The search covers 11 crystals that contain hafnium and seeks a volume per atom of 9.8 Å³, within 0.3 Å³, using r2SCAN in the unnamed code for one candidate after another.

The table below gives the known mean atomic mass for all candidates.

| candidate | mean atomic mass (u) |
|---|---|
| HfZnGa2N4 (I-42m) | 55 |
| HfTi4N5 (R-3m) | 44 |
| BaSrHfNbO6 (F-43m) | 59 |
| Hf2InN (P6_3/mmc) | 121 |
| Lu2MgHfO6 (R3) | 65 |
| ZrHfSe4 (R-3m) | 98 |
| HfTiWSi6 (P2) | 64 |
| HfTaC (R3m) | 124 |
| HfSiGe2O8 (Pm) | 40 |
| HfN (NiAs type) | 96 |
| Hf3W3Mo2N8 (Pm) | 87 |

For crystals that contain hafnium, earlier results link a higher mean atomic mass to a larger volume per atom in most cases. The choice of the next candidate follows this trend.

A calculation for Hf2InN, the first candidate, gives a volume per atom of 16.7 Å³. That is too high, so the next candidate has a lower mean atomic mass: Lu2MgHfO6, with a mean atomic mass of 65 u. It gives 12.4 Å³. Since the value lies above the target, the search picks HfTi4N5, whose mean atomic mass of 44 u is lower. It gives 9.9 Å³. This matches the target of 9.8 Å³, and the search ends after three runs.